Using VASP 6.6.1 with TASK, runs at several settings were made to find the pressure at which the band gap of H11C19 (P2_1/c) is 1.49 eV, within 0.01 eV. Before these calculations, the structures of the crystals had been relaxed with a different method, r2SCAN+D3(BJ). Only the settings 0, 0.5, 1 and 2 GPa were available for the runs.

Starting at 0 GPa, the calculation returns 1.55 eV. Run one used an end setting and came out too high. That leaves settings on one side only. Next is 1 GPa, which gives 1.49 eV. That is within the tolerance, so this run concluded the search.